I wanted to find which of 10 crystals that contain magnesium has a band gap of 1.6 eV, within 0.1 eV, calculating the band gap for one candidate at a time with PBEsol in the unnamed code.

I list the candidates with their mean atomic mass, which was available before the search.

| candidate | mean atomic mass (u) |
|---|---|
| MgHfSi (P6_3/mmc) | 77.0 |
| Mg2Cd3S5 (I-4m2) | 54.6 |
| MgZnCd2S4 (Pm) | 55.3 |
| Mg5Zn3S8 (R3m) | 35.9 |
| MgZn2O3 (Cmc2_1) | 33.8 |
| Y3Mg3CuAg2 (Amm2) | 68.8 |
| Mg2SnO4 (P-3m1) | 33.0 |
| La2MgHfO6 (R3) | 57.7 |
| Mg2Cd2TeS3 (Pm) | 62.2 |
| MgHfAl2O6 (P-3m1) | 35.3 |

Among crystals that contain magnesium, earlier results indicate that a higher mean atomic mass usually comes with a smaller band gap. This tells me which candidate to try.

I began with Y3Mg3CuAg2, whose band gap I calculated as 0.0 eV. Since the value falls short of the target, I took Mg2Cd3S5, whose mean atomic mass is lower at 54.6 u. The result was 1.8 eV. The two latest results, joined by a straight line, point to a mean atomic mass of roughly 56.2 u. I chose MgZnCd2S4, whose mean atomic mass of 55.3 u is closest, and got 1.6 eV. With this result inside the tolerance, I have found the crystal, after three runs.